Using PBE in CP2K, we look for the pressure that brings the minimum direct gap of LaGa2BiO6 (P4/mmm) to 2.918 eV, within 0.020 eV. Keep in mind, though, that runs are possible at 0, 3, 6, 9 and 12 GPa and nowhere in between.

Our opening run at 0 GPa yields 2.626 eV.

An extreme setting was tried first, and its value is too low. The search therefore moves to the remaining side, starting with 3 GPa, which yields 2.708 eV.

A straight line through the last two runs reaches the target at about 10.7 GPa. The nearest setting we can use is 12 GPa, and it gives 2.929 eV.

This lands close enough to 2.918 eV, so we are done after three runs.